### Finding the pressure that gives ZnS (zinc blende) a target density

The aim of this search is to find the pressure at which the density of ZnS (zinc blende) reaches 4.19 g/cm³, within 0.02 g/cm³. Each run is a CHGNet 0.3.0 calculation in the chgnet package. The set of settings for which runs can be carried out is fixed to 0, 3, 6, 9 and 12 GPa.

A first run is made at 0 GPa. It gives 4.00 g/cm³. Because pressure raises the density, and the value so far is too low, the workflow moves to 6 GPa. This run gives 4.26 g/cm³.

A linear estimate from the last two results places the target near 4.4 GPa. The next run is therefore at 3 GPa, the closest setting available, and it gives 4.14 g/cm³. The search ends without a setting inside the tolerance. Between 3 GPa and 6 GPa, two adjacent settings, the result passes through 4.19 g/cm³, yet neither run is close enough. The nearer one is 3 GPa, giving 4.14 g/cm³, and a linear estimate puts the target at roughly 4.3 GPa.